This entry records a search among 11 crystals that contain cadmium for one with a formation energy of -1.5892 eV/atom, to within 0.0500 eV/atom. Candidates are calculated one after another using PBE+D3(BJ) in Quantum ESPRESSO 7.5. The mean atomic mass is already known for every candidate and is listed below.

| candidate | structure | mean atomic mass (u) |
|---|---|---|
| CdPbSe2 | P-6m2 | 119.4 |
| MgCdCl4 | P2/c | 46.4 |
| Cd2PCl | P3m1 | 72.8 |
| ZnCdBr2Cl2 | Cm | 68.1 |
| CdCl2 | P-3m1 | 61.1 |
| CdSbTe3 | C2/m | 123.4 |
| ZnCd3Br2Cl6 | P3m1 | 64.6 |
| Cd2TeSe | P-4m2 | 107.8 |
| CdHgI2Br2 | Pmm2 | 121.1 |
| SrCdAsBr | Pmm2 | 88.7 |
| MgCdCl4 | P2/m | 46.4 |

Among crystals that contain cadmium, a higher mean atomic mass has in earlier results mostly gone with a higher formation energy, and the selection is made accordingly. For CdSbTe3, the first candidate, the calculation gave 0.0196 eV/atom. As the value is too high, the search moved to a lower mean atomic mass, choosing MgCdCl4 (P2/c) (46.4 u). The calculation gave -1.5971 eV/atom. This identifies the crystal in question, and no further candidates were examined.